**Looking among crystals that contain silicon for a given band gap**

Among 12 crystals that contain silicon, we look for one with a band gap of 3.05 eV, to within 0.20 eV. Each candidate is calculated in turn with PBE+D4, using VASP 6.6.1. The crystal structures were relaxed beforehand with PBE. The mean atomic mass is already known for each candidate, as listed below.

```
candidate         mean atomic mass (u)
SiO2 (P3_121)                    20.03
Li2MgSi2O6 (R-3)                 17.30
Al4SiC2 (R-3m)                   22.86
Si3N4 (I-43d)                    20.04
SrSi2 (I4_1/amd)                 47.93
Si3N4 (Fd-3m)                    20.04
Na2MgSi2O6 (R-3)                 20.22
MgCu2Si2O6 (R-3)                 27.60
Si3N4 (P6_3/m)                   20.04
SiO2 (P6_3/mmc)                  20.03
MgSiO3 (C2/m)                    20.08
Si3N4 (P31c)                     20.04
```

Earlier results for crystals that contain silicon show that those with a higher mean atomic mass mostly have a smaller band gap, and this guides the choice.

1. The first candidate is MgSiO3, and its band gap comes out as 4.44 eV.
2. The result exceeds the target. Next comes MgCu2Si2O6, with a higher mean atomic mass of 27.60 u, and it gives 0.98 eV.
3. A straight line through the last two results puts the target at a mean atomic mass of about 23.10 u. Of the remaining candidates, Al4SiC2 comes nearest (22.86 u), and it gives 0.00 eV.
4. Al4SiC2 did not behave as the rule of thumb predicts, since its result moved away from the target. So the mean atomic mass is not everything, and we continue. We are below the target, so we move to a lower mean atomic mass and take Na2MgSi2O6 (20.22 u). The result is 3.15 eV.

With this crystal the target of 3.05 eV is met, and the search ends after four runs.